The aim is a mean nearest-neighbour distance of 1.8796 Å for SiC (zinc blende), within 0.0010 Å. The shear strain between [110] and [001] required is searched for with PBEsol in VASP. Calculations are available for 0, +1.5, +3 and +4.5 % only.

Starting at 0 %, a value of 1.8876 Å is obtained.

The first run was made at the extreme setting and gave a value that is too high, so only settings on one side remain. The next run, at +3 %, gives 1.8722 Å.

A linear estimate from the last two runs places the target at about +1.6 %, so the nearest available setting, +1.5 %, is used. It gives 1.8798 Å.

The target is thus met within the tolerance after three runs.